This memo records a search for the strain along [001] under uniaxial stress at which Co3Ni2Si10 (C2/m) has a mean nearest-neighbour distance of 2.3201 Å, within 0.0010 Å, using PBE in SIESTA. The set of permitted settings is -2, -1, 0, +1 and +2 %. Runs outside this set are not possible.

A first calculation at 0 % returns 2.3131 Å. The current value is too low. Since stretching a crystal usually moves its atoms apart, the next run uses +2 %. It gives 2.3248 Å.

By a linear estimate, the target lies at about +1.2 %. Running at the nearest available setting, +1 %, gives 2.3201 Å. This satisfies the tolerance, so no further runs are needed. Total: three runs.